Candidates from chlorine-doped crystals for a given change in volume per atom

Target: a change in volume per atom of 1.493 %, within 0.100 %, for one of 11 chlorine-doped crystals. Calculations are done one at a time with PET-MAD-S 1.6 in UPET 0.3.1. Earlier calculations give the distance to the site's neighbours of each candidate:

| candidate | crystal structure | defect | mean distance to neighbours (Å) |
|---|---|---|---|
| NbS | NiAs type | Cl-doped, cell of 36 atoms | 2.7471 |
| Nb5C2N3 | P-6m2 | Cl-doped, cell of 40 atoms | 2.3871 |
| Ga7Te10 | R32 | Cl-doped, cell of 34 atoms | 2.8636 |
| Ni3P | I-4 | Cl-doped, cell of 32 atoms | 2.3990 |
| Cu3AsS4 | Pmn2_1 | Cl-doped, cell of 32 atoms | 2.5133 |
| Zn3Hg3Se2S4 | P3m1 | Cl-doped, cell of 36 atoms | 2.8850 |
| ZrSiS | P4/nmm | Cl-doped, cell of 24 atoms | 2.7759 |
| ZnCd3S4 | P-43m | Cl-doped, cell of 32 atoms | 2.7142 |
| Ge3C2S2 | P3 | Cl-doped, cell of 28 atoms | 2.6142 |
| Zr3CN2 | P-3m1 | Cl-doped, cell of 24 atoms | 2.5332 |
| Mo6SnS8 | R-3 | Cl-doped, cell of 30 atoms | 2.4806 |

For chlorine-doped crystals, earlier results link a larger distance to the site's neighbours with a smaller change in volume per atom in most cases. Candidates are picked with this in mind.

For Cl-doped Cu3AsS4, taken first, the change in volume per atom is 1.389 %. To bring the value up, Cl-doped Mo6SnS8 is chosen (distance to the site's neighbours 2.4806 Å, smaller). Result: 0.592 %. For Cl-doped Mo6SnS8 the value went the wrong way. The distance to the site's neighbours alone does not decide the outcome. To bring the value up, Cl-doped Nb5C2N3 is chosen (distance to the site's neighbours 2.3871 Å, smaller). Result: 1.465 %. That matches. Search done after three runs.